Finding the right pressure for a target lattice parameter a of TlBiSe2 (R-3m)

For TlBiSe2 (R-3m), which pressure brings the lattice parameter a to 4.27 Å, give or take 0.01 Å? We find out by running r2SCAN in GPAW 26.7.0. In this set of calculations, runs are possible at 0, 1.5, 3 and 6 GPa and nowhere in between.

Starting at 6 GPa, we obtain 4.14 Å. We are too low at the moment. Recall that pressure usually shortens the lattice parameters. Following that, we try 1.5 GPa next, which gives 4.23 Å.

From a linear estimate, the target should lie near −0.5 GPa. The closest setting available is 0 GPa, giving 4.27 Å. That is within the tolerance, so the search ends here after three runs.